### Search among films that contain boron for a crystal with a prescribed minimum direct gap

To find a crystal among 10 films that contain boron with a minimum direct gap of 2.231 eV (within 0.100 eV), candidates were calculated one after another at the PBEsol level using VASP 6.6.1. For each candidate, the table below gives the mean nearest-neighbour distance obtained in earlier calculations.

```
candidate         crystal structure                     film  mean nearest-neighbour distance (Å)
TaBO4(110)                 I4_1/amd                    4.4 Å                                1.586
AlB2N3(100)                   I-4m2                    5.4 Å                                1.502
AlBSbN(11-20)                   R3m                    6.8 Å                                1.774
AlBN2(010)                   Pmc2_1                   10.0 Å                                1.656
GaInBP3(11-20)                 P3m1                    3.7 Å                                2.116
ScAl2B3N6(11-20)                  –   9 Å, Sc at the surface                                1.614
BAs(110)                zinc blende                   22.0 Å                                2.054
AlInBSb3(010)                    Cm                    8.3 Å                                2.422
B3AsP2(110)                       –  10 Å, As at the surface                                1.935
AlBAs2(11-20)                   R3m                    5.5 Å                                2.087
```

In earlier results for films that contain boron, crystals with a larger mean nearest-neighbour distance mostly had a smaller minimum direct gap, which guides the selection here.

1. For the first candidate, AlB2N3(100), the calculation gives 2.821 eV.
2. As the result is too high, AlBN2(010) was taken next because of its larger mean nearest-neighbour distance, 1.656 Å, and it gives 2.178 eV.

As this value agrees with 2.231 eV within the tolerance, this is the crystal sought, and the search ends here.